The target is a formation energy of −1.618 eV/atom, with a tolerance of 0.080 eV/atom. There are 9 crystals that contain indium to choose from. We calculate them one at a time, with PBEsol in VASP 6.6.1. The table below lists the mean atomic mass of every candidate. These values are already known.

```
candidate	mean atomic mass (u)
AlInSbN (Pmm2)	69
GaIn3Te4 (I422)	116
NaInRe2O8 (I-4)	53
In8As7P (I-42m)	92
GaIn4N5 (Imm2)	60
LiMn2InO4 (Pmm2)	37
SrAlInO4 (R3m)	42
Na3In2F5 (I4/mmm)	39
AlIn5N6 (Cm)	57
```

Earlier work on crystals that contain indium gives us a hint. If the mean atomic mass is higher, the formation energy is mostly higher as well. We follow this hint when choosing.

The search starts at Na3In2F5. There the formation energy is −2.233 eV/atom.

The result is below what we want. We turn to AlIn5N6, which has a higher mean atomic mass of 57 u. Its calculation gives −0.238 eV/atom.

By a straight line through the last two points, the target lies near 45 u in mean atomic mass. SrAlInO4 (42 u) is nearest and gives −2.345 eV/atom.

A linear estimate from the last two results places the target near a mean atomic mass of 47 u. The closest remaining candidate is NaInRe2O8, at 53 u, giving −1.584 eV/atom.

Here we have found the crystal we were looking for. No more candidates need checking.